**Screening of crystals of space group Pmc2_1 that contain nitrogen for a target band gap**

Among 9 crystals of space group Pmc2_1 that contain nitrogen, a crystal with a band gap of 4.098 eV, within 0.100 eV, is sought. Candidates are calculated one after the other with PBE in GPAW. The crystal structures had been relaxed with PBEsol before these calculations were made. The table below lists the known mean atomic mass of each candidate.

| candidate | mean atomic mass (u) |
|---|---|
| SiGeSn2N4 | 49.27 |
| Ga2AsN | 57.09 |
| ScGaN2 | 35.67 |
| InAlN2 | 42.45 |
| GaInAsN | 68.37 |
| In2AsN | 79.64 |
| GaInN2 | 53.14 |
| GaAlN2 | 31.18 |
| AlBN2 | 16.45 |

For crystals of space group Pmc2_1 that contain nitrogen, it is known from earlier results that a higher mean atomic mass mostly goes with a smaller band gap. Candidates are chosen with this in mind.

A first calculation was made for InAlN2, giving 1.387 eV. To bring the result up, a candidate with a lower mean atomic mass is needed. The next calculation is for AlBN2, with a mean atomic mass of 16.45 u, and gives 4.064 eV. The result matches the target, 4.098 eV, and this crystal is accepted. The search is completed after two runs.